For InN (zinc blende), we search for the share of N replaced by As that gives a longitudinal speed of sound of 4.41 km/s within 0.05 km/s. The calculations use r2SCAN in VASP. The available settings are 0, 25, 50, 75 and 100 %, and no others.

Our first run uses 25 % and returns 5.00 km/s.

To find the direction from a value that is too high, we add a run at 75 %, which yields 4.31 km/s.

With the target between the values at 25 % and 75 %, we choose 50 % in between and get 4.56 km/s.

The search ends without a match. Between 50 % and 75 % the results pass 4.41 km/s, but neither is close enough. The best of them is 75 %, which gives 4.31 km/s. Interpolating linearly between the two results gives roughly 65 % for the target.